**Crystals of space group F-43m: which one has the wanted formation energy**

The question is which of 11 crystals of space group F-43m has a formation energy of −0.4833 eV/atom, within 0.1000 eV/atom. The formation energy is calculated with BLYP in SIESTA, one candidate at a time. Each candidate has a known mean nearest-neighbour distance from previous calculations. The table shows these values.

| candidate | mean nearest-neighbour distance (Å) |
|---|---|
| MgZnIn4O8 | 2.13 |
| CsRbGeF6 | 2.17 |
| TiAlCuIr | 2.68 |
| MgZrInIr | 2.92 |
| TiSiO4 | 1.68 |
| CsRbSiF6 | 2.07 |
| ZnIn4CuO8 | 2.14 |
| TiAlNiCu | 2.61 |
| MgZrAlIr | 2.83 |
| CsRbVF6 | 2.18 |
| ZnIn4CdO8 | 2.19 |

Candidates are chosen with one trend in mind. In earlier results for crystals of space group F-43m, those with a larger mean nearest-neighbour distance mostly show a higher formation energy.

Candidate one is TiSiO4. Its calculated formation energy is −2.9939 eV/atom. The last result is too low. A larger mean nearest-neighbour distance should help, so TiAlNiCu (2.61 Å) is calculated. It gives −0.4939 eV/atom. This matches the target of −0.4833 eV/atom within the tolerance. The search ends with this crystal.